**Selecting one of the crystals of space group P-6m2 by its band gap**

In this section, 14 crystals of space group P-6m2 were searched for one with a band gap of 1.85 eV to within 0.20 eV. The runs were made one after another with r2SCAN0 in VASP. The atomic positions and cells had been relaxed with PBEsol before the present calculations were made.

The table below lists the mean atomic mass of the candidates, which was known before the search began.

```
candidate  mean atomic mass (u)
Al2GaInO6                 33.45
Sc2AlBiO6                 42.19
Sc2AlInO6                 32.77
Y2GaInO6                  45.83
Sc2GaInO6                 37.04
K6CuAuO2                  52.71
Cs6CuAuO2                109.00
K2ZnCdAs2                 67.64
K2ZnCdSb2                 83.25
Sc2AlGaO6                 28.26
YSc2AlO6                  30.18
Rb6CuAuO2                 80.53
KPb2PCl2                  92.56
K2ZnCdP2                  52.99
```

Earlier results for crystals of space group P-6m2 had shown that those with a higher mean atomic mass mostly had a smaller band gap, and this guided the choice. The search began with K2ZnCdAs2, which gave 1.34 eV. The value lay below the target. The next candidate therefore had a lower mean atomic mass: K2ZnCdP2, with 52.99 u, which gave 1.98 eV. This crystal matched the target, and the search was complete after two runs.